# Picking out a crystal of wanted work function from films that contain tungsten

Using VASP 6.6.1 with PBEsol, we calculate the work function of 11 films that contain tungsten one at a time, until one reaches 4.37 eV within 0.04 eV. From earlier calculations, the mean nearest-neighbour distance of every candidate is already known:

```
candidate	crystal structure	film	mean nearest-neighbour distance (Å)
WO2(001)	rutile	5.3 Å	1.907
TiW(010)	Cmmm	9.0 Å	2.658
TiWSi(001)	–	7 Å, W at the surface	2.559
WN2(11-20)	P6_3/mmc	7.3 Å	1.578
TiTa2W2C5(110)	I4/mmm	8.8 Å	2.086
CoW(11-20)	WC type	6.7 Å	2.468
WMo(010)	Cmme	4.5 Å	2.572
NbWMo(11-20)	P3m1	6.7 Å	2.681
FeW3(110)	Fm-3m	6.5 Å	2.601
WSnTe4(110)	Imma	5.6 Å	2.674
NiW(110)	P4/mmm	5.6 Å	2.549
```

Among films that contain tungsten, a larger mean nearest-neighbour distance has mostly gone with a larger work function in earlier results, and the search uses this as a guide.

First up is CoW(11-20): 4.26 eV.

Below target, so we choose a larger mean nearest-neighbour distance. WMo(010) (2.572 Å) gives 4.55 eV.

The linear estimate from the last two results is a mean nearest-neighbour distance of about 2.507 Å. NiW(110), with 2.549 Å, is nearest among those left and gives 4.46 eV.

The search ends without a match. Going by the results so far and the rule that guided the search, the wanted crystal should have a mean nearest-neighbour distance between 2.468 Å and 2.549 Å, but none of the untried candidates falls in that range. The closest result came from NiW(110), at 4.46 eV.